For KClO4 (F-43m), the pressure is varied until the volume per atom comes to 17.5 Å³ within 0.1 Å³. Runs use SevenNet with SevenNet-0+D3(BJ). The available settings are 0, 1.5, 3 and 4.5 GPa. Runs at other settings are not possible.

The search starts at 3 GPa with a result of 15.7 Å³.

The value is too low, and pressure lowers the volume per atom. The next setting is therefore 1.5 GPa, with a result of 16.4 Å³.

The linear estimate from the last two runs is about -0.9 GPa. The next run uses the nearest available setting, 0 GPa, and gives 17.5 Å³.

With this result inside the tolerance, the search for 17.5 Å³ is complete.